**Finding the pressure that gives In4SbAsP2 (P-4m2) its target change in volume per atom**

The question for In4SbAsP2 (P-4m2) is at which pressure its change in volume per atom reaches -7.5 %, within 0.5 %. We are answering it with PBE calculations in GPAW. For now, the set of settings we can run is limited to 2, 4, 6 and 8 GPa.

We started at 8 GPa and got -11.3 %. A value that is too low from the very end of the range narrows things down to one side. Our next run therefore used 4 GPa, and it returned -6.5 %.

The target sits between the values at 4 GPa and 8 GPa. A run at 6 GPa, between those two, gives -9.1 %. Between the neighbouring settings 4 GPa and 6 GPa lies the target of -7.5 %, and neither result lands within the tolerance. The nearest is 4 GPa at -6.5 %. For reference, a straight line through both results hits -7.5 % at about 4.8 GPa.